At what share of Ge replaced by Si does In2Ge2O7 (C2/m) have a gap between filled and empty levels of 2.21 eV, to within 0.01 eV? I find out with calculations in the unnamed code, using PBEsol. I can only run calculations at the following settings: 0, 10, 16.67 and 25 %.

A first calculation at 0 % yields 1.99 eV.

I began at an extreme setting, and the value came out too low. That leaves the settings on a single side, and of these I take 16.67 % next. The result is 2.17 eV.

The last step went the right way but not far enough, so I go on to 25 %. It gives 2.21 eV.

This is within the tolerance, so I stop here.